The question addressed here is what strain along [0001] under uniaxial stress gives SiC (R3m) a density of 3.26 g/cm³, to within 0.01 g/cm³. Each step is a calculation with r2SCAN, carried out in the unnamed plane-wave code. The available settings are limited to -1.6, -0.8, 0, +0.8 and +1.6 %.

Run 1 is at 0 % and gives 3.22 g/cm³. The current value is too low, and stretching a crystal usually lowers its density. The search therefore continued with -1.6 %, which produced 3.27 g/cm³. With 3.27 g/cm³ at -1.6 %, the condition is satisfied and the search ends after two runs.